Finding the right biaxial strain in the (001) plane for the band gap of Ba2ScNbO6 (P4/mmm)

At what biaxial strain in the (001) plane does the band gap of Ba2ScNbO6 (P4/mmm) reach 0.424 eV, within 0.005 eV? Calculations with PBEsol in SIESTA answer the question. Runs were possible at a fixed set of values, namely -3, -2, -1 and 0 %.

At 0 %, the first calculation yields 0.453 eV.

The first run sat at one end of the range of settings, and its result came out too high. That leaves settings on one side only. The next run, at -1 %, gives 0.427 eV. That is within the tolerance, so the search ends here.